# Progress on finding the share of Nb replaced by Ta that gives Nb4AsP3 (Cm) the wanted formation energy

We have been determining, by calculation with PBE in VASP, which share of Nb replaced by Ta gives Nb4AsP3 (Cm) a formation energy of −0.9471 eV/atom to within 0.0050 eV/atom. The set of settings we were able to run comprises 0, 25, 50, 75 and 100 % and nothing else.

Our starting point was 100 %, where the calculation gave −0.8387 eV/atom. After the first run, made at an extreme of the range, came out too high, the direction of the search was fixed, and the following run at 50 % produced −0.8923 eV/atom.

The last step went in the right direction but not far enough, so we continued further to 0 %, which gave −0.9437 eV/atom. This lies within the tolerance, so the search ended here after three runs.